**Picking a crystal by its electronic permittivity from crystals that contain hafnium**

The question is which of 11 crystals that contain hafnium has an electronic permittivity of 2.8, to within 0.2. To answer it, we calculate the electronic permittivity candidate by candidate, using LDA in VASP. Before we start, it helps to look at the band gap of each candidate. These values come from earlier calculations:

\begin{tabular}{lrr}
\hline
candidate & structure & band gap (eV) \\
\hline
Hf5SiN8 & I-4 & 1.749 \\
HfSiO4 & I-4m2 & 4.007 \\
ZrHfO4 & Pmmn & 4.112 \\
HfSiO4 & Cmmm & 1.761 \\
HfO2 & P3\_121 & 4.348 \\
HfPtSi & half-Heusler & 1.377 \\
HfTiO4 & I-4m2 & 2.245 \\
Sr2HfTiO6 & I4/m & 2.756 \\
HfO2 & P2\_1/c & 3.926 \\
ZrHf2TiO8 & P-42m & 3.380 \\
Ba4Zr3HfO12 & Im-3m & 3.188 \\
\hline
\end{tabular}

Here is a helpful pattern from earlier results: among crystals that contain hafnium, the electronic permittivity mostly falls as the band gap rises. So we let the band gap guide our choice.

We start with HfSiO4 (Cmmm). Its electronic permittivity comes out as 4.3. To bring the value down, we go to a crystal with a larger band gap: HfTiO4, at 2.245 eV. This gives 5.4. The value for HfTiO4 went the wrong way, even though its band gap suggested otherwise. So the band gap is not all that counts, and we continue. To bring the value down, we go to a crystal with a larger band gap: Ba4Zr3HfO12, at 3.188 eV. This gives 4.9. Since the result is too high, the next candidate should have a larger band gap. We take HfO2 (P2_1/c) (3.926 eV) and get 4.9. That is too high, so next we try a crystal with a larger band gap: HfO2 (P3_121), whose band gap is 4.348 eV. It gives 2.7. HfO2 (P3_121) meets the target with 2.7, after five runs.